At what biaxial strain in the (0001) plane does the in-plane stress of Ti3Co3Si2Ge (P-6) come to −2.3 GPa, within 0.3 GPa? Calculations with CHGNet 0.3.0 in the chgnet package answer this. Values exist only at -2, -1, +1 and +2 %, with no intermediate settings.

Initially, at +1 %, the value is 1.4 GPa.

The value so far is too high. Since more stretching needs more tensile stress, the next run uses −1 %, which gives −1.7 GPa.

A further step, to −2 %, yields −3.4 GPa.

The target of −2.3 GPa lies between the results for the adjacent settings −2 % and −1 %, neither of which is within the tolerance. The search therefore ends without a match. The nearest result, −1.7 GPa, belongs to −1 %, and linear interpolation places the target at about −1.4 %.